The target is a mean nearest-neighbour distance of 1.740 Å, within 0.040 Å. The candidates are 14 crystals that contain aluminium. Each run uses PBEsol in VASP 6.6.1 on one candidate. For every candidate, the mean atomic mass is already known. It is given in the table below.

```json
[
  {"candidate": "AlSbP2", "structure": "P3m1", "mean atomic mass (u)": 52.67},
  {"candidate": "ZnAlInTe2S2", "structure": "C2", "mean atomic mass (u)": 75.21},
  {"candidate": "Ca4Li7Al", "structure": "P2/m", "mean atomic mass (u)": 19.66},
  {"candidate": "InAlSb2", "structure": "Ima2", "mean atomic mass (u)": 96.33},
  {"candidate": "Al2Ga9InN12", "structure": "P31m", "mean atomic mass (u)": 40.18},
  {"candidate": "YAlB2N4", "structure": "P3m1", "mean atomic mass (u)": 24.19},
  {"candidate": "AlH2F", "structure": "P4/mmm", "mean atomic mass (u)": 12.00},
  {"candidate": "AlGa2InP4", "structure": "R3m", "mean atomic mass (u)": 50.64},
  {"candidate": "ScAl2InN4", "structure": "I-42m", "mean atomic mass (u)": 33.72},
  {"candidate": "LiMg2AlSe4", "structure": "I-42m", "mean atomic mass (u)": 49.80},
  {"candidate": "AlFe3Co2", "structure": "P4/mmm", "mean atomic mass (u)": 52.06},
  {"candidate": "YScAlInN4", "structure": "P2/m", "mean atomic mass (u)": 41.46},
  {"candidate": "Al3GaSb4", "structure": "P-43m", "mean atomic mass (u)": 79.71},
  {"candidate": "AlGa4InAs6", "structure": "Cm", "mean atomic mass (u)": 72.52}
]
```

The choice of candidates is guided by earlier results. For crystals that contain aluminium, those with a higher mean atomic mass mostly have a larger mean nearest-neighbour distance.

A first calculation for AlGa4InAs6 yields a mean nearest-neighbour distance of 2.462 Å. The result is too high. So the search turns to a lower mean atomic mass. The choice is ScAl2InN4, at 33.72 u. Its result is 1.968 Å. A linear estimate gives about 15.81 u for the mean atomic mass. Among the remaining crystals, AlH2F at 12.00 u is nearest. It gives 1.727 Å. The target of 1.740 Å is reached within the tolerance. This crystal is the answer, found after three runs.